Pressure as a handle on the lattice parameter b of MgZn3O4 (Pm)

So, for MgZn3O4 (Pm), we're looking for the pressure where the lattice parameter b comes out at 3.273 Å, within 0.003 Å. Each run is a PBE calculation in VASP 6.6.1. The runs available to us cover 0, 2, 4, 6 and 8 GPa, and nothing in between.

We start at 0 GPa and get 3.297 Å. With the value too high, and given that pressure usually shortens the lattice parameters, the next setting to try is 2 GPa. It gives 3.281 Å. Still short of the target after that step, so the next run goes further, to 4 GPa. It gives 3.267 Å. Between 2 GPa and 4 GPa the result crosses 3.273 Å, but those are neighbouring settings and neither lands within the tolerance. We stop here. The best we have is 4 GPa, giving 3.267 Å, and a linear estimate puts the crossing at about 3.1 GPa.